At what pressure is the mean nearest-neighbour distance of ZrO2 (fluorite) equal to 2.2066 Å, within 0.0010 Å? We settle this with PET-OMat-S calculations in UPET 0.3.1. In this set of calculations, runs are possible at 0, 3, 6 and 9 GPa and nowhere in between.

Our first calculation is at 0 GPa, and it gives 2.2160 Å. The current value is too high. From physics, pressure usually brings the atoms closer together, so the search moves on to 6 GPa. The result is 2.1978 Å. The last two runs, joined by a straight line, point to roughly 3.1 GPa. We take 3 GPa, the nearest option, which gives 2.2067 Å. This lands close enough to 2.2066 Å, and we stop.